Which biaxial strain in the (001) plane brings the density of NaMgAs (P4/nmm) to 2.928 g/cm³? We accept anything within 0.005 g/cm³. To find out, we run WC in SIESTA. The catch is that runs exist for -2.25, -1.5, -0.75 and 0 % and for nothing in between.

We start at -2.25 %. The result is 3.022 g/cm³. The value came out too high. What we know is that stretching a crystal usually lowers its density. So -1.5 % is the sensible next step. It gives 2.989 g/cm³.

A linear estimate from the last two points puts the target near -0.11 %. We run at 0 %, the closest available setting. That gives 2.925 g/cm³. That is close enough to the target. The search took three runs.

This table puts every run from the text in one place. It keeps the order in which they ran.

```
strain (%)  density (g/cm³)
-2.25                 3.022
-1.5                  2.989
0                     2.925
```